This entry seeks the strain along a shortest lattice vector under uniaxial stress at which GaS (single layer) has a minimum direct gap of 2.54 eV. A deviation of 0.02 eV is accepted. The runs use PW91 in FLEUR. Before these calculations, all structures were relaxed with PBEsol. Runs are available only at the following settings: -1.6, -0.8, 0, +0.8 and +1.6 %.

Run one is at 0 %. It gives 2.70 eV. The value is too high. One run gives no direction. The second run, at +0.8 %, yields 2.63 eV.

The last two runs define a straight line. It meets the target at about +1.83 %. At +1.6 %, the nearest setting, the value is 2.55 eV. The result matches the target of 2.54 eV within the tolerance. The search stops after three runs.